**Worked exercise: searching films with (11-20) faces for a given electron affinity**

Our target is an electron affinity of 3.996 eV, with a tolerance of 0.040 eV. The candidates are 9 films with (11-20) faces. We compute their electron affinities one by one with PBEsol+D3(BJ) in SIESTA. All crystal structures had been optimized with PBE before the calculations.

Earlier calculations give the band gap of each candidate. The table below lists these values.

| candidate | crystal structure | film | band gap (eV) |
|---|---|---|---|
| Mg2SeS(11-20) | R3m | 10.3 Å | 2.8 |
| ZnSiN2(11-20) | R3m | 7.7 Å | 1.2 |
| ZnS(11-20) | R3m | 9.6 Å | 2.7 |
| GaInAsP(11-20) | R3m | 12.4 Å | 1.0 |
| MgZn3Se2S2(11-20) | P3m1 | 10.0 Å | 2.3 |
| Al3Ga2Sb4As(11-20) | R3m | 4.3 Å | 1.4 |
| MgZn2CdO4(11-20) | P3m1 | 8.4 Å | 1.4 |
| CdHgTeSe(11-20) | P3m1 | 6.8 Å | 1.5 |
| AlInCdO4(11-20) | R3m | 6.7 Å | 1.2 |

For films with (11-20) faces, earlier results link the band gap to the electron affinity. A larger band gap mostly comes with a smaller electron affinity. The search follows this trend.

We start with Mg2SeS(11-20). The calculation gives 3.251 eV.

We are below the target. We therefore move to a smaller band gap. The candidate Al3Ga2Sb4As(11-20) has 1.4 eV and gives 3.577 eV.

The last result lies below the target. We pick GaInAsP(11-20), since its band gap of 1.0 eV is smaller. Its result is 3.968 eV.

The result agrees with the target 3.996 eV within the tolerance. The search ends with this crystal after three runs.